We require the strain along [1-100] under uniaxial stress that brings the transverse strain of MgZnO2 (P-6m2) to -0.4 % (tolerance 0.1 %). Runs were made with Quantum ESPRESSO at the PBEsol level. For this study, calculations are possible at -2, -1, +1 and +2 % and at no other setting.

At +2 % the result is -0.8 %.

With the current result too low, the search moves to -1 %, because a crystal that is stretched in one direction usually shrinks across it. The new value is 0.4 %.

The last two runs, joined by a straight line, point to about +1.0 %. The run at +1 %, the nearest available, gives -0.4 %.

That is close enough to the target, and the search stops at this point.